**Ge11Sn5 (Pm): share of Sn replaced by Si required for a target lattice parameter c**

Calculations with GFN1-xTB in tblite 0.8.0 determine at which share of Sn replaced by Si the lattice parameter c of Ge11Sn5 (Pm) reaches 13.7549 Å within 0.0400 Å. Calculations are available only at 0, 40, 60 and 80 %.

The first run, at 80 %, gives 13.3992 Å. The first run used an extreme setting and gave a value below the target, so only settings on one side remain. The next is 40 %, which gives 13.6186 Å. A linear estimate from the last two runs puts the target at about 15 %. The nearest setting available is 0 %, which gives 13.8386 Å. The search ends without a match: 0 % and 40 % are adjacent settings whose results bracket 13.7549 Å, but both lie outside the tolerance. 0 % comes closest, at 13.8386 Å, and a straight line between the two results meets the target near 15 %.

The table below gives every run in chronological order.

| share replaced (%) | c (Å) |
|---|---|
| 80 | 13.3992 |
| 40 | 13.6186 |
| 0 | 13.8386 |